### Worked example: the biaxial strain in the (110) plane at which AgCl (rock salt) reaches a given volume per atom

For AgCl (rock salt) we seek the biaxial strain in the (110) plane that brings its volume per atom to 21.88 Å³, allowing a tolerance of 0.03 Å³. The calculations are run with GFN1-xTB in tblite. We are restricted to the settings -3, -1.5, 0, +1.5 and +3 %, since runs are possible at these and at no others.

We begin at -1.5 % and obtain 21.55 Å³. As the current value is too low and stretching a crystal usually gives it more volume, the search moves to 0 %. This gives 21.72 Å³. From a linear estimate, about +1.4 % should hit the target. The closest available setting is +1.5 %, and its result is 21.88 Å³. This is within the tolerance, so the search stops here.

All of the calculations discussed so far are summarised below, in the order in which they were made.

| strain (%) | volume per atom (Å³) |
|---|---|
| -1.5 | 21.55 |
| 0 | 21.72 |
| 1.5 | 21.88 |